For Li3LaBi2 (P-3m1), the biaxial strain in the (0001) plane is to be found at which the volume per atom equals 23.02 Å³ within 0.07 Å³. To this end, a series of calculations is performed in the unnamed code with PBEsol. Runs were possible at -2, -1, 0, +1 and +2 % only, and the discussion below is confined to these settings.

The first calculation, at 0 %, gives 23.69 Å³. At -2 %, the calculation gives 23.00 Å³. This setting was selected because the preceding value was too high and because stretching a crystal usually gives it more volume.

With this result, the target of 23.02 Å³ is met within the tolerance, and the search concludes after two runs. An interpolation between the runs places the exact value of 23.02 Å³ at approximately -1.94 %.